### Adjusting biaxial strain in the (001) plane to bring NiIrSiGe (Pm) to a target volume per atom

Target for NiIrSiGe (Pm): a volume per atom of 13.50 Å³, within 0.01 Å³. I vary the biaxial strain in the (001) plane and calculate each setting with PBEsol in GPAW. Runs are possible at -2.25, -1.5, -0.75 and 0 % only, so I have to work with those points.

At 0 % the first run gives 13.69 Å³.

The value so far is too high. Since stretching a crystal usually gives it more volume, I moved to -1.5 %, which gives 13.50 Å³.

That is within the tolerance, so I stop here after two runs.